# Selection among point defects in crystals that contain arsenic by change in volume per atom

Among 13 point defects in crystals that contain arsenic we look for a crystal whose change in volume per atom is −1.3 % to within 0.2 %. Each candidate is calculated separately with MACE-MPA-0, using MACE. For each candidate, the table lists the distance to the site's neighbours obtained in earlier calculations.

```
candidate    crystal structure                                             defect  mean distance to neighbours (Å)
Ga2In3As2P3                R3m                         Sn-doped, cell of 30 atoms                            2.613
Ga2InAs2P                 P3m1                                             25% Se                            2.709
PtAs2                     Pa-3                          S-doped, cell of 24 atoms                            2.475
ScAsO4                I4_1/amd                                             25% Si                            1.655
ZrHfAs2                  P-6m2                         Sn-doped, cell of 32 atoms                            2.906
Ca4As2O                 I4/mmm                                             25% Sn                            3.289
AlGa5As6                    Pm                         Hg-doped, cell of 24 atoms                            2.615
Al4SbAs3                 P-42m  6.25% Si, +1.5% biaxial strain in the (001) plane                            2.484
NiAs2                     Pnnm                                             25% Al                            2.572
Al2In2SbAs3                R3m                         Sn-doped, cell of 32 atoms                            2.716
AlGa3As2P2                Pmm2                                           8.33% Cd                            2.583
Tl3AsSe3                   R3m                          I-doped, cell of 28 atoms                            3.113
MgAs2H4O8                  P-1                          P-doped, cell of 30 atoms                            1.553
```

For point defects in crystals that contain arsenic, earlier results indicate that a larger distance to the site's neighbours mostly goes with a larger change in volume per atom. The search uses this relation. First, P-doped MgAs2H4O8 is calculated, with a change in volume per atom of −2.0 %. This is too low, so a crystal with a larger distance to the site's neighbours is taken next: ScAsO4 with 25% Si, with 1.655 Å. It gives −1.4 %. Since this value is within the tolerance of the target, the crystal is the one sought, found after two runs.